Which of these 10 crystals that contain indium has a formation energy of −0.17 eV/atom, within 0.04 eV/atom? I calculated the formation energy with PBEsol in VASP 6.6.1, one candidate at a time.

Known mean atomic mass of the candidates:

```
candidate,mean atomic mass (u)
InAg (R-3m),111
In2Ag9Au (Cmmm),116
InFe2AgTe4 (I-42m),106
In6SbAs3P2 (P31m),91
ScGa4InN6 (Cm),44
LaInO3 (Imma),60
Nb6GaIn (Pm-3),93
Sc2AlIn2N5 (Imm2),42
AlInFe4B4 (Cmmm),41
RbInS2 (P6_3/mmc),66
```

Among crystals that contain indium, a higher mean atomic mass has mostly gone with a higher formation energy in earlier results, so I let that guide which candidate to try. For InFe2AgTe4, the first one I calculated, the formation energy is 0.05 eV/atom. Too high. I moved to Nb6GaIn, whose mean atomic mass is lower at 93 u, and got −0.10 eV/atom. From a linear estimate over the last two runs, the mean atomic mass should be about 87 u. The closest remaining candidate is In6SbAs3P2 at 91 u, which gives −0.16 eV/atom. That matches the target of −0.17 eV/atom within the tolerance, so this crystal is the one, found after three runs.